We calculate the band gap of 11 crystals that contain nitrogen one by one with r2SCAN0 in VASP until one lands within 0.1 eV of 3.4 eV. We relax all structures with PBE before these calculations. The table below lists the known mean atomic mass of each candidate.

| candidate | mean atomic mass (u) |
|---|---|
| CaMgHN (I4_1md) | 19.85 |
| ScAlN2 (P-3m1) | 24.99 |
| ZrSi2N4 (I-42d) | 29.06 |
| AlBN2 (P-6m2) | 16.45 |
| YSc2InN4 (P4/mmm) | 43.71 |
| YSc2AlN4 (P2/m) | 32.73 |
| Sc2AlGaN4 (P2/m) | 30.33 |
| ScAlN2 (P-6m2) | 24.99 |
| ScAlN2 (R-3m) | 24.99 |
| GaInN2 (P3m1) | 53.14 |
| Y2ScAlN4 (P2/m) | 38.22 |

Among crystals that contain nitrogen, those with a higher mean atomic mass mostly have a smaller band gap, according to earlier results. We use this to choose the next candidate.

First, YSc2InN4 yields 2.4 eV.

The value undershoots, so we select YSc2AlN4, whose mean atomic mass of 32.73 u is lower. This gives 2.4 eV.

The result falls short of the target. We move to a lower mean atomic mass and take ScAlN2 (P-6m2) (24.99 u), which yields 3.9 eV.

A straight line through the last two results puts the target at a mean atomic mass of about 27.57 u. The closest remaining candidate is ZrSi2N4, at 29.06 u, and it gives 5.1 eV.

ZrSi2N4 breaks the rule of thumb and moves the value away from the target. Other factors besides mean atomic mass clearly matter, so the search proceeds. To bring the value down, we pick a crystal with a higher mean atomic mass, Sc2AlGaN4 at 30.33 u. It gives 3.4 eV.

This crystal meets the target of 3.4 eV, so the search ends after five runs.